### Setting the volume per atom of Mg4As2O9 (P-3c1) by biaxial strain in the (0001) plane

At which biaxial strain in the (0001) plane does the volume per atom of Mg4As2O9 (P-3c1) come to 9.62 Å³, within 0.03 Å³? Calculations with PBE in the unnamed code answer this. Calculations can be carried out for -3.6, -2.4, -1.2 and 0 % only, and at no other setting.

The first run, at 0 %, gives 10.17 Å³.

Value so far: too high. Known behaviour: stretching a crystal usually gives it more volume. Next setting: -1.2 %, result 9.98 Å³.

From a straight line through the two latest results, the target falls at roughly -3.5 %. The closest available setting is -3.6 %. It yields 9.61 Å³.

The target of 9.62 Å³ is met within tolerance, and the search stops here.